The question is at which biaxial strain in the (11-20) plane the in-plane stress of AlSb (wurtzite) comes to -0.548 GPa to within 0.100 GPa. It is answered by calculations with r2SCAN+D4 in VASP 6.6.1. The available settings are limited to -1, -0.5, +0.5 and +1 %, and each run uses one of these.

Starting at +0.5 %, the calculation yields 0.590 GPa. At this stage the result is too high, and more stretching needs more tensile stress. Setting -0.5 % is therefore run next. It gives -0.601 GPa. This meets the target of -0.548 GPa within the tolerance, and the search stops here.